Worked example: which of the crystals of space group Pmm2 has the wanted minimum direct gap

Our target is a minimum direct gap of 2.439 eV, with a tolerance of 0.090 eV. The candidates are 11 crystals of space group Pmm2. We compute their minimum direct gaps one by one with PBEsol in VASP. Earlier calculations provide one number per candidate, the formation energy. The table shows them.

```
candidate	formation energy (eV/atom)
Ca2ZrTiO6	-3.2497
BeCd2HgSe4	-0.4843
Ga4SbAsP2	-0.2645
BC2N	-0.2615
MgBeCd2Se4	-0.7431
KLaHfTiO6	-3.2859
CaMgAsI	-0.9015
Sr2NbSbO6	-2.4632
BeCd2HgTe4	-0.2768
Al8SbAs6P	-0.3933
Ta2O5	-2.8736
```

We can use a trend found in earlier results for crystals of space group Pmm2. In these crystals, the minimum direct gap is mostly smaller where the formation energy is higher. That guides our choice.

The first candidate is BC2N. Its minimum direct gap comes out as 1.763 eV.

This is too low. So we choose a crystal with a lower formation energy: CaMgAsI, with -0.9015 eV/atom. It gives 1.314 eV.

This is unexpected. The result for CaMgAsI is further from the target, although its formation energy pointed the other way. Other factors besides the formation energy must matter. We carry on. We are below the target. We therefore move to a lower formation energy. The candidate Sr2NbSbO6 has -2.4632 eV/atom and gives 1.301 eV.

For Sr2NbSbO6, the value went the wrong way. So the formation energy does not fully determine the outcome. The search goes on. We are below the target. We therefore move to a lower formation energy. The candidate KLaHfTiO6 has -3.2859 eV/atom and gives 2.484 eV.

This lies within the tolerance. The search therefore stops at this crystal.